We have 12 crystals that contain aluminium and want the one with a Young's modulus of 194.82 GPa, allowing 5.00 GPa. The Young's modulus is calculated with SevenNet-l3i5 in SevenNet for one candidate at a time.

We start from the formation energy of each candidate, which earlier calculations provide. The values are collected below.

```
candidate              formation energy (eV/atom)
AlGa2As2P (Cm)                             -0.435
Ti3Cr3Al2C4 (P-3m1)                        -0.467
LiAlFe4Se8 (F-43m)                         -0.395
Ta3AlC (Pm-3m)                             -0.359
ScAl5N6 (R3)                               -1.463
Mn2AlInCd2Cu2 (P4mm)                        0.054
Ti2AlRu (P4/mmm)                           -0.580
Al5Ni2Cu2Pt (P3m1)                         -0.510
LaScAlBiO6 (R3)                            -2.623
ScAl2Ga2N5 (R3m)                           -1.058
ScAl2GaN4 (P-42m)                          -1.182
AlGaCo (half-Heusler)                      -0.288
```

To choose the next candidate, we use a trend seen in earlier results for crystals that contain aluminium: those with a higher formation energy mostly have a lower Young's modulus.

For Al5Ni2Cu2Pt, our first candidate, the calculation gives 101.53 GPa.

Too low. Next is ScAl2GaN4, whose formation energy is lower, at -1.182 eV/atom. Its result is 191.64 GPa.

We are within the tolerance now, so the search stops here with this crystal after two runs.